This brief seeks the pressure that brings the volume per atom of BN (P6_3/mmc) to 5.8 Å³ within 0.1 Å³, using PBEsol in the unnamed code. The available settings are limited to -1, 0, 1.8, 4.2, 9, 18, 30, 45 and 60 GPa.

The first run, at 45 GPa, gives 6.1 Å³. 60 GPa is chosen next because the value is too high and pressure lowers the volume per atom. It gives 5.8 Å³. The result is close enough to the target, and no further runs are needed.